Among 12 crystals that contain silicon, a crystal with an elastic constant C33 of 599.74 GPa, within 10.00 GPa, is sought. Candidates are calculated one after another with rigid-ion Morse, using LAMMPS.

For each candidate, the volume per atom has already been calculated. The values are as follows.

\begin{tabular}{lrr}
\hline
candidate & structure & volume per atom (Å³) \\
\hline
Zr2TiSiO8 & I-4m2 & 11.64 \\
Zr2TiSiO8 & I-4 & 10.47 \\
TiSiO4 & P-42\_1m & 9.39 \\
Mg4SiSnO8 & P3m1 & 11.66 \\
MgZn2SiO5 & P4/nmm & 10.49 \\
SiO2 & rutile & 8.35 \\
TiSi2SnO8 & P-4m2 & 21.24 \\
ZrSi2SnO8 & I-4m2 & 10.85 \\
SiGeSn2O8 & I-4 & 10.49 \\
Mg4Ti2SiGeO12 & R3 & 10.07 \\
TiSiO4 & R-3m & 20.00 \\
TiZn2SiO6 & P4/mmm & 10.14 \\
\hline
\end{tabular}

In earlier results for crystals that contain silicon, the volumes per atom and elastic constants C33 mostly move in opposite directions: a larger volume per atom goes with a lower elastic constant C33. The search draws on this.

For TiSi2SnO8, the first candidate, the result is 125.04 GPa. This is below the target, so a crystal with a smaller volume per atom is taken next. The choice is SiO2, whose volume per atom is 8.35 Å³, and it gives 601.70 GPa. The result matches the target of 599.74 GPa within the tolerance, so this crystal is the one sought, found after two runs.